### Matching a desired effective hole mass within a set of crystals of space group P2_1/m

The question here is which of 10 crystals of space group P2_1/m has an effective hole mass of 1.314 mₑ, within 0.070 mₑ. The effective hole mass is calculated one candidate at a time with PBEsol in the unnamed code.

Earlier calculations provide the band gap for every candidate, as summarised below.

| candidate | band gap (eV) |
|---|---|
| SiSn2N4 | 1.07 |
| TaNbO5 | 2.14 |
| MgGeO2 | 2.12 |
| SrSeO3 | 3.63 |
| Si2GeN4 | 3.62 |
| In2TeS | 0.40 |
| In3BiS6 | 1.49 |
| SrAgBiSe3 | 0.85 |
| Sc2AlN3 | 0.34 |
| SiGe | 0.40 |

In earlier results for crystals of space group P2_1/m, crystals with a larger band gap were mostly found to have a larger effective hole mass. This is taken into account when selecting the next candidate. The search begins with TaNbO5. Its calculated effective hole mass is 2.107 mₑ. The result lies above the target. We therefore move to a smaller band gap and calculate SrAgBiSe3 (0.85 eV), which yields 1.188 mₑ. A straight line through the last two results places the target at a band gap of about 1.03 eV. The closest remaining candidate is SiSn2N4 (1.07 eV), which gives 1.644 mₑ. The search ends here without a match. Based on the results so far and the rule that guided the search, the wanted crystal should have a band gap between 0.85 eV and 1.07 eV, but none of the untried candidates falls in that range. The closest result came from SrAgBiSe3, at 1.188 mₑ.